The question for SiGeSn2O8 (P2/m) is this: at which biaxial strain in the (001) plane does its effective hole mass come to 3.192 mₑ, within 0.090 mₑ? Calculations with PBEsol in Quantum ESPRESSO will tell us. The only settings at which we can run the calculation are 0, +1.5, +3 and +4.5 %.

At 0 %, the first calculation gives a value of 1.387 mₑ. A value that is too low at an end of the range tells us which way to go, since settings exist on one side only. The next step is +1.5 %, and this run gives 1.533 mₑ. Since the last step helped but did not reach the target, we go further, to +3 %, where the calculation gives 2.033 mₑ. That step moved the right way yet fell short, so the next run is at +4.5 %, further along, and it yields 3.182 mₑ. This meets the target of 3.192 mₑ within the tolerance, which brings the search to an end.